### Selecting from films with (001) faces that contain silicon by work function

Among 12 films with (001) faces that contain silicon, the search looks for a work function of 4.048 eV, within 0.030 eV. Each candidate receives its own calculation with PBE in VASP. Earlier calculations provide the mean nearest-neighbour distance of every candidate. The table shows these values.

\begin{tabular}{lrrr}
\hline
candidate & crystal structure & film & mean nearest-neighbour distance (Å) \\
\hline
HfTaSi4(001) & – & 9 Å, Hf at the surface & 2.60 \\
CoIrSi2(001) & P2\_1 & 13.9 Å & 2.36 \\
WSi2(001) & I4/mmm & 3.9 Å & 2.53 \\
W3Mo2Si10(001) & Fmmm & 11.4 Å & 2.55 \\
HfSi(001) & Pnma & 10.5 Å & 2.56 \\
ZrTaSi4(001) & – & 9 Å, Zr at the surface & 2.58 \\
TiSi(001) & Pnma & 12.5 Å & 2.47 \\
Zr2NiSi(001) & – & 8 Å, Si at the surface & 2.59 \\
PtRuSiGe(001) & P2\_1 & 9.8 Å & 2.48 \\
PdSi(001) & P4/nmm & 15.1 Å & 2.46 \\
Ta3Si4Ge2(001) & C2 & 20.0 Å & 2.60 \\
HfPtSi(001) & Pnma & 15.1 Å & 2.56 \\
\hline
\end{tabular}

The search relies on a trend from earlier results for films with (001) faces that contain silicon: where the mean nearest-neighbour distance is larger, the work function is mostly smaller.

W3Mo2Si10(001) comes first and gives 4.289 eV. Since the value lies above the target, the search picks HfTaSi4(001), whose mean nearest-neighbour distance of 2.60 Å is larger. It gives 3.664 eV. Since the value lies below the target, the search picks HfSi(001), whose mean nearest-neighbour distance of 2.56 Å is smaller. It gives 4.038 eV. The crystal therefore fits the target, which ends the search.